What we set out to find was the pressure that brought the density of ScAl2 (cubic Laves) to 3.30 g/cm³ within 0.01 g/cm³, using PBE calculations in SIESTA 5.4.2. Only the settings 0, 2.5, 5 and 10 GPa are admissible for the calculations.

Our first try was at 0 GPa, which came out at 3.00 g/cm³. Since pressure raises the density, and our value was too low, we went to 5 GPa next. It came out at 3.16 g/cm³. We drew a straight line through the last two points, which hit the target near 9.4 GPa. We ran at 10 GPa, the closest setting we had, and got 3.30 g/cm³. This result was close enough to the target of 3.30 g/cm³, and the search ended after three runs.